## Finding a chosen ionisation energy among films that contain aluminium

Which of 14 films that contain aluminium has an ionisation energy of 6.9 eV, within 0.1 eV? The ionisation energy is calculated for one candidate at a time. The calculations use LDA in Quantum ESPRESSO 7.5.

For each candidate, the band gap has already been calculated. The values are collected below.

| candidate | crystal structure | film | band gap (eV) |
|---|---|---|---|
| Al2PN(11-20) | P3m1 | 3.4 Å | 2.611 |
| Al2Ga3N5(110) | – | 8 Å, Al at the surface | 1.646 |
| InAlN2(11-20) | P3m1 | 8.2 Å | 1.036 |
| ScZnAlO4(11-20) | R3m | 8.0 Å | 3.140 |
| AlGa4P5(11-20) | R3m | 7.6 Å | 1.092 |
| AlGa2P3(11-20) | P3m1 | 7.7 Å | 1.131 |
| ScAlN2(110) | P4/mmm | 6.4 Å | 1.297 |
| AlB3As2P2(11-20) | R3m | 3.4 Å | 1.340 |
| Al2In2As3P(010) | Cm | 6.1 Å | 0.368 |
| Al2CO(11-20) | P-6m2 | 8.6 Å | 2.324 |
| ScAlO3(11-20) | R3c | 10.1 Å | 3.910 |
| Sc2AlN3(001) | Cmcm | 6.5 Å | 0.643 |
| AlP(10-10) | wurtzite | 13.3 Å | 1.616 |
| Al2Ga5In3N10(11-20) | – | 8 Å, Al at the surface | 1.096 |

For films that contain aluminium, earlier results link two properties. When the band gap is larger, the ionisation energy is mostly higher. The search follows this trend.

Start with Sc2AlN3(001). The calculation gives 3.9 eV.

The value is too low. The next crystal, ScAlO3(11-20), has a larger band gap: 3.910 eV. It gives 6.9 eV.

The value lies within the tolerance. The crystal we wanted has been found.